### Finding the shear strain between [11-20] and [1-100] that gives B2PN (P3m1) a chosen bulk modulus

The question is at which shear strain between [11-20] and [1-100] the bulk modulus of B2PN (P3m1) reaches 212 GPa, within 1 GPa. Calculations with PBEsol in Quantum ESPRESSO answer it. Runs are available only at the following settings: 0, +1.8, +3.6 and +5.4 %.

The search starts at 0 %. The value there is 223 GPa. The opening run used the extreme setting at one end. Its value lay above the target. The remaining candidates all lie on one side of it. Of these, +1.8 % comes next. It yields 221 GPa. The direction was right, the step too short. A run at +3.6 % goes further. The result is 218 GPa. The last step went the right way but not far enough. The next run is further on, at +5.4 %. It gives 212 GPa. This value counts as a match for the target of 212 GPa. The search ends here.